The task is to find the biaxial strain in the (010) plane that brings the mean nearest-neighbour distance of CrI2 (P2_1) to 2.7493 Å, within 0.0020 Å, with PET-OMat-S+D3(BJ) calculations in UPET 0.3.1. Runs could be performed at 0, +1.5, +3 and +4.5 % and at no other settings.

A first calculation at 0 % gives 2.7307 Å.

Since stretching a crystal usually moves its atoms apart and the present value is too low, +3 % is the natural next setting. It yields 2.7502 Å.

This meets the target: at +3 % the value is 2.7502 Å, after two runs in all.